Candidates: 12 crystals that contain oxygen. Target density: 6.9 g/cm³, within 0.2 g/cm³. Method: MACE-MPA-0 in MACE, one candidate at a time. Below, each candidate appears with its known mean atomic mass.

| candidate | mean atomic mass (u) |
|---|---|
| ScAl2GaO6 (Pmma) | 26.5 |
| ZrTiGe2O8 (P2/m) | 34.4 |
| NaTi2O3 (P-3m1) | 27.8 |
| La4BiSbO4 (P4/nmm) | 95.0 |
| Zr2HfTiO8 (P-4m2) | 44.7 |
| Ca4Sb2O (I4/mmm) | 60.0 |
| TaO2 (P4_2/mnm) | 71.0 |
| Ce2O3 (P-3m1) | 65.6 |
| Si2GeSnO8 (R3m) | 31.3 |
| BaBiO3 (Fm-3m) | 78.9 |
| Ce2TiO6 (P-3m1) | 47.1 |
| Li3SbO4 (I4/mmm) | 25.8 |

Earlier results for crystals that contain oxygen show a trend. Those with a higher mean atomic mass mostly have a higher density. This guides the choice.

The search starts with Ce2TiO6. The result is 6.4 g/cm³. The result falls short of the target. So the search moves to a higher mean atomic mass, picking Ca4Sb2O (60.0 u). The result is 3.8 g/cm³. Ca4Sb2O breaks the rule of thumb. Its result lies further from the target. So the mean atomic mass is not all that counts. Since the value was too low, the next candidate needed a higher mean atomic mass. La4BiSbO4, at 95.0 u, was run and gave 6.8 g/cm³. This is the crystal that was looked for. The search took three runs.